Among 14 crystals that contain gallium, the aim is to find one whose mean nearest-neighbour distance is 2.177 Å, within 0.020 Å. Each candidate is calculated in turn with PBE using GPAW. The mean atomic mass of each candidate is already known and is listed below:

| candidate | structure | mean atomic mass (u) |
|---|---|---|
| Y2Ga8Co | P4/mmm | 72.2 |
| GaInAsP | Pmm2 | 72.6 |
| GaTe | CsCl type | 98.7 |
| GaMo2 | P6_3/mmc | 87.2 |
| AlGaS3 | C2/m | 38.6 |
| AlGa7As8 | Cm | 69.7 |
| TiZnGa2 | P4/mmm | 63.2 |
| CaGaSnH | P3m1 | 57.4 |
| Ga4BiSb3 | P-43m | 106.6 |
| GaCuAsBr | R3m | 72.0 |
| Ga3SbP2 | I-4m2 | 65.5 |
| Ga3InSb4 | Pm | 101.4 |
| GaInAs2 | P3m1 | 83.6 |
| LiGa2Ru | Heusler | 61.9 |

Earlier results for crystals that contain gallium show that those with a higher mean atomic mass mostly have a larger mean nearest-neighbour distance. This guides the choice of the next candidate.

The calculation for Ga3InSb4, the first candidate, gives 2.706 Å.

Since the value is too high, the search turns to a lower mean atomic mass, choosing CaGaSnH (57.4 u). It gives 2.187 Å.

With this result the target is met, and the search among the crystals is complete.